### Required share of Si replaced by Ge for a target lattice parameter a in Si4SnC5 (I-4m2)

We need the share of Si replaced by Ge that brings the lattice parameter a of Si4SnC5 (I-4m2) to 3.193 Å, within 0.004 Å. Runs are made with GFN1-xTB in tblite. The run grid is fixed at 0, 25, 62.5, 87.5 and 100 %. Points between these settings cannot be run.

The first run is at 62.5 %. It gives 3.237 Å. Above target. We try 87.5 % to learn which way to move. It gives 3.259 Å. The result moved away from the target. Next run is on the opposite side: 25 %. It gives 3.210 Å. The last two points, joined by a straight line, hit the target near 3 %. Next run: 0 %. Result: 3.193 Å. The result is close enough to 3.193 Å. The search ends here, after four runs.